Aim: find among 11 crystals of space group C2 one whose band gap is 5.06 eV, within 0.20 eV. Candidates are run one by one with G0W0@r2SCAN in VASP. These runs used structures relaxed previously with HSE06.

The mean atomic mass of every candidate is already known and is listed below.

```
candidate     mean atomic mass (u)
MgBe3Ge4P8                      37
Al2Ag2TeSe3                     79
Mg3BeGe4P8                      39
Hf3Si3N8                        52
Ga2Ag2TeSe3                     90
TaNb3Ga4O16                     41
In2Ag2TeSe3                    101
CdCu2SnSe2S2                    73
Na2BiSbO4                       55
Si3Ge3N8                        30
Zr2HfTiS4O4                     50
```

Previous results suggest that, for crystals of space group C2, the band gap is mostly smaller where the mean atomic mass is higher. Candidates are picked with this in mind.

1. The first candidate is Zr2HfTiS4O4, and its band gap comes out as 1.67 eV.
2. Too low. Moving to a lower mean atomic mass, we try Si3Ge3N8 (30 u), which gives 4.98 eV.

This crystal is the one sought, and the search ends.